Among 11 mercury-doped crystals that contain phosphorus, one with a change in volume per atom of 0.91 % (tolerance 0.08 %) is sought. Each candidate is calculated in turn with SevenNet-0 in SevenNet 0.13.0. The table lists the distance to the site's neighbours of every candidate, as known from earlier calculations.

\begin{tabular}{lrrr}
\hline
candidate & crystal structure & defect & mean distance to neighbours (Å) \\
\hline
ZnCdSi2P4 & I-4 & Hg-doped, cell of 40 atoms & 2.5703 \\
Al6GaSbP6 & R3m & Hg-doped, cell of 42 atoms & 2.6907 \\
GaIn2As2P & P3m1 & Hg-doped, cell of 24 atoms & 2.6361 \\
BP & wurtzite & Hg-doped, cell of 72 atoms & 2.4240 \\
Ga2SbP & R3m & Hg-doped, cell of 32 atoms & 2.6807 \\
GaAlP2 & P-4m2 & Hg-doped, cell of 32 atoms & 2.5429 \\
Ga4In2Sb5P & Pm & Hg-doped, cell of 24 atoms & 2.7926 \\
In2SbP & P3m1 & Hg-doped, cell of 36 atoms & 2.7223 \\
AlP & zinc blende & Hg-doped, cell of 54 atoms & 2.5319 \\
SrCdPI & Pmm2 & Hg-doped, cell of 32 atoms & 2.4173 \\
Cd2Si2As3P & C2 & Hg-doped, cell of 32 atoms & 2.6722 \\
\hline
\end{tabular}

Among mercury-doped crystals that contain phosphorus, a larger distance to the site's neighbours has mostly gone with a smaller change in volume per atom in earlier results, and the choice follows this. Start with Hg-doped Ga4In2Sb5P: −0.51 %. Below the target, so a smaller distance to the site's neighbours is needed: Hg-doped ZnCdSi2P4, at 2.5703 Å, gives −0.04 %. Too low, hence Hg-doped BP, with distance to the site's neighbours 2.4240 Å, which is smaller. It gives 2.02 %. A straight line through the last two results puts the target at a distance to the site's neighbours of about 2.5028 Å. Nearest among those left is Hg-doped AlP (2.5319 Å), which gives 0.89 %. The result meets 0.91 % within the tolerance, and this crystal is the one looked for.